# Screening crystals that contain silicon by elastic constant C11

The task is to find which of 12 crystals that contain silicon has an elastic constant C11 of 113.2 GPa, within 8.0 GPa. The elastic constant C11 is calculated for one candidate at a time, with PET-OMat-S in UPET.

Earlier calculations give the volume per atom of each candidate. The table lists them.

```
candidate           volume per atom (Å³)
ZrCo2Si6 (P-3m1)                  14.794
Si14SnC (P-42m)                   19.579
Nb8Ni2SiSb (P422)                 17.125
TiTaSi (P-62m)                    15.812
Mn4SiGe3 (R3)                     13.168
VSi4C5 (R3m)                      10.720
MoSiC2 (R3m)                      11.625
V2SiN (P4/mmm)                    11.848
Zr3SiC4 (P6_3mc)                  14.283
Rb2PtSi2 (P-3m1)                  41.743
Si7Ge2Sn (R3m)                    22.377
Nb3Co2NiSi3 (P3m1)                15.284
```

Earlier results cover crystals that contain silicon. In them, a lower elastic constant C11 usually accompanies a larger volume per atom. That trend guides which candidate comes next.

A first calculation for VSi4C5 gives 419.4 GPa.

Too high. The next pick is Si7Ge2Sn, whose volume per atom is larger, at 22.377 Å³. The result is 146.3 GPa.

That is too high. The next candidate has a larger volume per atom. It is Rb2PtSi2, with a volume per atom of 41.743 Å³. It gives 13.9 GPa.

After three runs, the search stops. The wanted crystal should have a volume per atom from 22.377 Å³ to 41.743 Å³. That follows from the results and the rule used so far. No candidate left to try lies in this interval. The closest result is that of Si7Ge2Sn, with 146.3 GPa.